Screening crystals that contain indium for a given density of states near the Fermi level

My goal was to find, among 12 crystals that contain indium, one whose density of states near the Fermi level comes to 0.492 states/eV per atom within 0.020 states/eV per atom. I ran r2SCAN calculations in the unnamed code for one candidate at a time.

Earlier calculations give the mean nearest-neighbour distance for each candidate, as follows:

| candidate | mean nearest-neighbour distance (Å) |
|---|---|
| AlInAuAs3 (Cm) | 2.495 |
| LiIn2Sn (Heusler) | 3.184 |
| InBSbN (R3m) | 1.893 |
| InCd (Fd-3m) | 3.174 |
| InAuSb2 (P-4m2) | 2.713 |
| AlInAsN (Pmm2) | 2.144 |
| In5P3N2 (R3m) | 2.326 |
| Ga2InBAs4 (P3m1) | 2.343 |
| In2Ni2Au (P3m1) | 2.573 |
| In2B3As2P3 (R3m) | 2.117 |
| Na3InO2 (Pmmm) | 2.252 |
| SrMg2InSn (I4mm) | 3.023 |

The choice was guided by earlier results on crystals that contain indium: those with a larger mean nearest-neighbour distance mostly also have a higher density of states near the Fermi level.

For In2B3As2P3, my first calculation, I got 0.244 states/eV per atom. That was too low. I tried InAuSb2 next, with a mean nearest-neighbour distance of 2.713 Å, which is larger, and found 0.483 states/eV per atom. So this is the crystal I was looking for, and I stopped after two runs.